Tuning the Fermi velocity of ZrNbN2 (P4/mmm) by shear strain between [110] and [001]

The aim is to find the shear strain between [110] and [001] that gives ZrNbN2 (P4/mmm) a Fermi velocity of 8.360 ×10⁵ m/s, to within 0.006 ×10⁵ m/s. Runs with LDA in VASP settle the question. Runs are available only at the following settings: 0, +1.12, +2.25 and +3.38 %.

At 0 %, the starting point, the result is 8.480 ×10⁵ m/s.

A first run at the edge of the range gave too high a value. There is nothing further out to try, so the search moves inward to +1.12 %, which yields 8.459 ×10⁵ m/s.

That moved in the right direction, though not far enough. The next run, at +2.25 %, gives 8.415 ×10⁵ m/s.

Drawing a straight line through the last two results puts the target near +3.7 %. The closest setting on offer is +3.38 %, and it gives 8.361 ×10⁵ m/s.

That is within the tolerance of the target, so the search ends after four runs in total.